How the strain along [0001] under uniaxial stress can bring Ti9Nb (P-6m2) to a wanted transverse strain

To find out at which strain along [0001] under uniaxial stress the transverse strain of Ti9Nb (P-6m2) equals 1.0 % to within 0.1 %, a series of PBEsol calculations was run in VASP. Only the settings -3, -1.5, +1.5 and +3 % were available for the runs.

A first run was made at -1.5 % and gave 0.5 %.

It is known that a crystal that is stretched in one direction usually shrinks across it. As the current value was too low, this pointed towards -3 %, and that run returned 1.0 %.

This meets the target of 1.0 % within the tolerance, which brought the search to an end.